Dependence of the mean nearest-neighbour distance of GeO2 (Pbcn) on thickness of a film with (010) faces

We determine the thickness of a film with (010) faces at which the mean nearest-neighbour distance of GeO2 (Pbcn) reaches 1.8556 Å, within 0.0010 Å, using SevenNet-0 calculations in SevenNet 0.13.0. Calculations are available only at 5.4, 8.1, 10.8 and 13.5 Å.

The first run, at 8.1 Å, gives 1.8438 Å.

The value is too low. One run cannot indicate the direction, so we add a second run at 13.5 Å, which gives 1.8628 Å.

The runs at 8.1 Å and 13.5 Å enclose the target. We therefore choose 10.8 Å, between them, which gives 1.8555 Å.

With this, the search for 1.8556 Å is complete after three runs.